The target is a density of 6.035 g/cm³ for GeO2 (rutile), with a tolerance of 0.020 g/cm³, and the setting to be varied is the biaxial strain in the (100) plane. The calculations are done with PET-OMAD-S in UPET. It should be kept in mind that the runs are restricted to the settings 0, +1.5, +3 and +4.5 %.

At +3 %, the first run gives a value of 5.982 g/cm³. So far the value is too low. Since stretching a crystal usually lowers its density, the next setting should lie on the side that corrects this, and 0 % was chosen. It gave 6.149 g/cm³. The last two runs define a straight line that crosses the target at about +2.0 %. Of the available settings, +1.5 % is closest, and it yields 6.067 g/cm³. The closest result is that of +1.5 %, with 6.067 g/cm³. It belongs to one of the two neighbouring settings +1.5 % and +3 %, whose results enclose the target of 6.035 g/cm³ without either falling within the tolerance. A straight line between them reaches the target at about +2.1 %.